We wish to determine the pressure that brings the volume per atom of AsTe3H (R-3) to 22.029 Å³, to within 0.070 Å³. The calculations are made in GPAW with PBE+D3(BJ). The available settings are limited to 0, 0.5, 1 and 2 GPa, and the answer must be sought among these.

A first calculation is made at 0.5 GPa. The result is 22.422 Å³.

Our result is too high, and we use what is known to decide the next step. As pressure lowers the volume per atom, the appropriate setting is 2 GPa. With it we obtain 21.874 Å³.

Since the results at 0.5 GPa and 2 GPa enclose the target, the next run is at 1 GPa, between the two. The result is 22.233 Å³.

At this stage we have tried the neighbouring settings 1 GPa and 2 GPa. The target of 22.029 Å³ lies between their results, but neither falls within the tolerance, so the search stops here. The nearest result belongs to 2 GPa and equals 21.874 Å³. A linear estimate places the target at roughly 1.57 GPa.